For ZrHfN2 (C2/m), we search for the strain along [100] under uniaxial stress that yields a volume per atom of 11.899 Å³ within 0.008 Å³, running PBE calculations in VASP. Only the settings 0, +1, +2 and +3 % enter the calculations, so the answer must come from among them.

At +2 %, the first calculation yields 12.001 Å³.

The search now has a value that is too high. Because stretching a crystal usually gives it more volume, it turns to 0 %, and this run produces 11.899 Å³. With this result inside the tolerance, the search concludes.